The aim of this search is the biaxial strain in the (001) plane that brings the mean nearest-neighbour distance of CsKH2F4 (I422) to 1.5904 Å within 0.0006 Å. All runs use r2SCAN in GPAW. My runs are restricted to -1.5, -0.75, 0, +0.75 and +1.5 %.

My first calculation was at -0.75 %. The result is 1.5930 Å. The value so far was too high. Since stretching a crystal usually moves its atoms apart, I moved to -1.5 %, on the side this points to, and obtained 1.5903 Å.

This is within the tolerance, so I stopped the search after two runs. To reach exactly 1.5904 Å, the interpolated setting would be about -1.472 %.